Matching a wanted volume per atom within a set of crystals that contain nickel

Among 14 crystals that contain nickel, one with a volume per atom of 13.766 Å³, within 0.300 Å³, is sought. Calculations with SevenNet-0 in SevenNet are run one candidate at a time.

The mean atomic mass is known for all candidates. It is listed below.

```
candidate,structure,mean atomic mass (u)
NiRuGe2,P4/mmm,76
ZnNiTe2,P-3m1,95
CoNiSiGe,P2_1,55
Ni3Sn2Sb2,C2/m,94
Co3Ni5Mo4Sn4,P-43m,83
MnFeNi6,P4/mmm,58
YFeNi2Pt2,Amm2,109
Li2CoNiO4,P-3m1,24
FeNiTe2,P-3m1,92
Ni4Si3Ge,P2_1/m,49
Ti4CrFe2Ni,R3m,52
NiAgRu2,P4mm,92
TlNi2S2,I4/mmm,77
Fe2NiRu,P4/mmm,68
```

We choose candidates using a trend in earlier results for crystals that contain nickel. In these, the volume per atom is mostly larger when the mean atomic mass is higher.

We start with ZnNiTe2, which gives 20.757 Å³.

The value exceeds the target. Ni4Si3Ge, whose mean atomic mass is lower at 49 u, is calculated next. It gives 12.541 Å³.

A linear estimate from the last two results gives a mean atomic mass of about 56 u. The closest remaining candidate is CoNiSiGe, at 55 u. It gives 11.801 Å³.

The result for CoNiSiGe moved away from the target, against the rule of thumb. So the mean atomic mass is not all that counts. The search goes on. Since the value is too low, we move to a higher mean atomic mass. The candidate is Fe2NiRu (68 u), which gives 12.494 Å³.

Too low. A crystal with a higher mean atomic mass is next. TlNi2S2 has 77 u and gives 18.513 Å³.

A straight line through the last two points suggests a mean atomic mass of about 70 u. The candidate left that comes nearest is NiRuGe2, with 76 u. It gives 13.897 Å³.

This crystal meets the target. The search took six runs.